## Candidates from crystals of space group R3m with a target volume per atom

One candidate at a time, the volume per atom of 10 crystals of space group R3m is calculated with SevenNet-0+D3(BJ) in SevenNet until one comes to 27.07 Å³, within 0.40 Å³.

The table below lists the mean atomic mass already known for each candidate.

| candidate | mean atomic mass (u) |
|---|---|
| BiSbTe2S | 124 |
| AlGa4P5 | 46 |
| ScSb3Te3Se3 | 103 |
| Bi3SbSe6 | 122 |
| Mg2Zn3Cd2O7 | 42 |
| Zn5Hg2Te6S | 109 |
| WTeSe | 130 |
| HgSnSe2 | 119 |
| GaInTeSe | 98 |
| GaInSe2 | 86 |

For crystals of space group R3m, previous results link a higher mean atomic mass to a larger volume per atom in most cases, which informs the next choice.

The search starts with ScSb3Te3Se3, which gives 28.07 Å³. The result exceeds the target. Next is a crystal with a lower mean atomic mass, GaInTeSe (98 u), which gives 29.32 Å³. Against expectation, GaInTeSe moved the result away from the target. The mean atomic mass is a rough guide only. To bring the value down, GaInSe2 is taken next, with a lower mean atomic mass of 86 u. It gives 27.27 Å³. This is the crystal sought, and the search ends.